## Adjusting thickness of a film with (110) faces to set the minimum direct gap of YPO4 (I4_1/amd)

Target: a minimum direct gap of 5.1 eV (tolerance 0.1 eV) for YPO4 (I4_1/amd), adjusted through the thickness of a film with (110) faces. Method: r2SCAN, VASP. Calculations are available only at 4.9, 7.3, 9.7 and 12.2 Å.

At 12.2 Å, the first calculation yields 5.5 eV. A value that is too high at the very end of the range leaves only the settings on one side to be tried, and the search accordingly moved to 9.7 Å, where the result was 5.4 eV. The value approached the target but did not reach it. The next run, at 7.3 Å, yields 5.3 eV. The target has not yet been reached in this direction. A run further on, at 4.9 Å, gives 5.1 eV. This value lies within the tolerance of the target, and the search stops here.